### A target volume per atom for B2SbAs (P-4m2): search over the share of Sb replaced by Bi

The volume per atom of B2SbAs (P-4m2) is to be brought to 16.010 Å³, within 0.060 Å³. The required share of Sb replaced by Bi is found by runs with PBE, done in GPAW. Available settings: 0, 25, 50, 75 and 100 %. No other settings can be run.

First, 50 % is tried. It gives 16.580 Å³. Too high a value is obtained. One run does not show the direction. A second run is therefore made at 100 %, with 17.157 Å³. By a linear estimate, about 1 % is needed. This is rounded to 0 %. There, 16.036 Å³ is obtained. The result is close enough to 16.010 Å³, and the search is complete.